## Which share of Sr replaced by Ba brings Sr2BrN (R-3m) to the desired lattice parameter c

I looked for the share of Sr replaced by Ba at which Sr2BrN (R-3m) has a lattice parameter c of 22.83 Å, allowing 0.08 Å either way, using PBEsol in VASP 6.6.1. Please keep in mind that the runs are restricted to 0, 25, 50, 75 and 100 %.

I began at 25 %, which gave 22.31 Å. This value is too low. As one run does not show which way to go, I tried 75 % next, which gave 23.12 Å. On a straight line through the two latest runs, the target falls at about 57 %. The run at 50 %, the closest available, gave 22.81 Å. With this result the target is met within the tolerance, after three runs.